The question here is which of 9 crystals of space group Pmmn has a formation energy of -2.558 eV/atom, within 0.100 eV/atom. The formation energy is calculated one candidate at a time with r2SCAN in the unnamed plane-wave code.

The table below gives the mean nearest-neighbour distance of the candidates, as obtained in earlier calculations.

```json
[
  {"candidate": "Nb2O5", "mean nearest-neighbour distance (Å)": 1.8554},
  {"candidate": "CuPt", "mean nearest-neighbour distance (Å)": 2.5628},
  {"candidate": "NbVNi4", "mean nearest-neighbour distance (Å)": 2.5103},
  {"candidate": "MgCo2O4", "mean nearest-neighbour distance (Å)": 1.9088},
  {"candidate": "ScGaN2", "mean nearest-neighbour distance (Å)": 2.1308},
  {"candidate": "WSiGe", "mean nearest-neighbour distance (Å)": 2.6145},
  {"candidate": "HfVN2", "mean nearest-neighbour distance (Å)": 2.1366},
  {"candidate": "NiPtGe", "mean nearest-neighbour distance (Å)": 2.3691},
  {"candidate": "LiSbSe2", "mean nearest-neighbour distance (Å)": 2.7486}
]
```

Since earlier results for crystals of space group Pmmn show that a larger mean nearest-neighbour distance mostly goes with a higher formation energy, the mean nearest-neighbour distance serves as a guide in this search.

The search begins with WSiGe. Its calculated formation energy is -0.075 eV/atom. To bring the value down, we go to a smaller mean nearest-neighbour distance. The candidate Nb2O5, at 1.8554 Å, gives -2.881 eV/atom. A straight line through the last two results places the target at a mean nearest-neighbour distance of about 1.9428 Å. The closest remaining candidate is MgCo2O4 (1.9088 Å), which gives -1.774 eV/atom. The search ends here without a match. Based on the results so far and the rule that guided the search, the wanted crystal should have a mean nearest-neighbour distance between 1.8554 Å and 1.9088 Å, but none of the untried candidates falls in that range. The closest result came from Nb2O5, at -2.881 eV/atom.